This entry searches 9 arsenic-doped crystals for a change in volume per atom of 7.29 %. A deviation of 0.20 % is accepted. Each candidate is calculated in turn with PBEsol in Quantum ESPRESSO 7.5. The table below lists one value per candidate. That value is the distance to the site's neighbours, taken from earlier calculations.

| candidate | crystal structure | defect | mean distance to neighbours (Å) |
|---|---|---|---|
| CdSe | wurtzite | As-doped, cell of 36 atoms | 2.5738 |
| TiC | zinc blende | As-doped, cell of 32 atoms | 2.4433 |
| Al2GaN3 | P3m1 | As-doped, cell of 24 atoms | 2.2278 |
| Zn2CdO3 | P6_3mc | As-doped, cell of 36 atoms | 2.4960 |
| PdPtGe | Amm2 | As-doped, cell of 27 atoms | 2.5541 |
| Si2GeC | R3m | As-doped, cell of 32 atoms | 2.4127 |
| WSiC2 | P3m1 | As-doped, −0.5% biaxial strain in the (0001) plane, cell of 32 atoms | 2.2513 |
| In4CN3 | Pm-3m | As-doped, cell of 32 atoms | 2.5535 |
| HgS | P6_3mc | As-doped, cell of 36 atoms | 2.5463 |

This search draws on earlier results for arsenic-doped crystals. In those, the change in volume per atom was mostly smaller when the distance to the site's neighbours was larger. The next candidate is chosen accordingly.

For As-doped HgS, the first candidate, the change in volume per atom is 0.52 %.

A result that is too low calls for a smaller distance to the site's neighbours. The candidate As-doped Al2GaN3 has 2.2278 Å. It yields 7.37 %.

This is the crystal sought. The search stops after two runs.